**Search over strain along [100] under uniaxial stress for a target mean nearest-neighbour distance in Si2Ge (C2/m)**

At which strain along [100] under uniaxial stress does the mean nearest-neighbour distance of Si2Ge (C2/m) reach 2.3862 Å, within 0.0005 Å? Calculations with MACE-MPA-0 in MACE answer this question. Calculations can only be run at 0, +1.2, +2.4 and +3.6 %.

A first run at 0 % results in 2.3801 Å. So far the value is too low. Since stretching a crystal usually moves its atoms apart, the next setting lies on the side that corrects this, and +1.2 % gives 2.3861 Å. The target of 2.3862 Å is met within the tolerance, and no further runs are needed.